For BiCl3 (single layer), the biaxial strain in its plane is sought that brings the minimum direct gap to 3.35 eV, within 0.01 eV, using PBEsol+D3 calculations in GPAW 26.7.0. Only the settings -2.4, -1.2, 0, +1.2 and +2.4 % can be computed.

Starting at 0 %, the value is 3.39 eV. Above the target, and with one run the way to go is unclear. The run at +2.4 % gives 3.29 eV. A straight line through the two latest results meets the target near +1.0 %, so the next run uses +1.2 % and gives 3.34 eV. This meets the target: at +1.2 %, the value is 3.34 eV, after three runs.